# Finding the biaxial strain in the (0001) plane that gives LaIn2BiO6 (P-3m1) a chosen effective hole mass

The question here is at which biaxial strain in the (0001) plane the effective hole mass of LaIn2BiO6 (P-3m1) reaches 1.904 mₑ, within 0.006 mₑ. We answer it with PBEsol calculations in VASP 6.6.1. Keep in mind that runs are possible only at -2.4, -1.6, -0.8 and 0 %, and at no other setting.

At 0 %, our first calculation comes out at 1.991 mₑ.
Since the first run sat at one end of the range and its value was already too high, there is only one direction left to go. So we move to -0.8 %, which gives 1.905 mₑ.
That is within the tolerance, and the search stops after two runs.